### Identification of a crystal with a given ionisation energy among films with (010) faces

Among 15 films with (010) faces, one with an ionisation energy of 6.005 eV, within 0.050 eV, was sought. The ionisation energy was calculated for one candidate at a time with the unnamed plane-wave code at the PBEsol level.

Values of band gap from earlier calculations are collected below for all candidates.

```
candidate         crystal structure    film  band gap (eV)
SrW2O6(010)                    C2/m  17.6 Å           1.32
SrAgBiSe3(010)               P2_1/m   8.4 Å           1.34
ZnCdHg4Se6(010)                  Cm   6.4 Å           0.99
Ga3InSb2AsP(010)                 Cm  10.5 Å           0.65
Pb5Te2Se2S(010)                 R3m   8.8 Å           0.99
SiO2(010)                    Pna2_1   7.0 Å           3.63
MgZnCdO3(010)                    Cm  10.0 Å           1.26
Pb2Bi2Te5(010)                   Cm   9.5 Å           0.26
AlGaInP3(010)                  Imm2   5.9 Å           0.34
CdBiBrO2(010)                P2_1/m   6.3 Å           2.89
Al2In2PN3(010)                   Cm   3.5 Å           1.99
Ag2S3(010)                     Fdd2  12.3 Å           1.31
SrSnS3(010)                    Pnma   5.8 Å           1.58
Ga4SbAsP2(010)                   Cm   4.0 Å           1.52
Sc2TiSiO7(010)                   Cm   4.3 Å           3.26
```

Since, for films with (010) faces, a larger band gap has mostly been accompanied by a higher ionisation energy in earlier results, candidates are chosen with this in view.

For Pb5Te2Se2S(010), calculated first, the result was 4.766 eV. The value falls short of the target. Accordingly, CdBiBrO2(010), whose band gap is larger at 2.89 eV, was calculated next and yielded 5.974 eV. This crystal is therefore the one that was sought, and the search is ended.